**Mg2SiSnN4 (I-4): biaxial strain in the (001) plane required for a given mean nearest-neighbour distance**

The question was at which biaxial strain in the (001) plane the mean nearest-neighbour distance of Mg2SiSnN4 (I-4) would be 1.8762 Å, with a tolerance of 0.0006 Å. It was answered by runs with PET-OMAD-S+D3(BJ) in UPET. Only the settings 0, +1, +2 and +3 % were open to calculation.

The run at +2 % came first and gave 1.8805 Å. It was known that stretching a crystal usually moves its atoms apart. As the value was too high, +1 % was chosen next, and it gave 1.8774 Å.

The result had moved toward the target without reaching it, so 0 %, further in the same direction, was tried next and gave 1.8746 Å. 0 % and +1 % were neighbouring settings, and the target of 1.8762 Å lay between their results, but neither result was within the tolerance. The closer one came from +1 %, with 1.8774 Å. A straight line between the two results reached 1.8762 Å at about +0.6 %.

All runs were recorded in the table below, in the order in which they were carried out.

| strain (%) | mean nearest-neighbour distance (Å) |
|---|---|
| 2 | 1.8805 |
| 1 | 1.8774 |
| 0 | 1.8746 |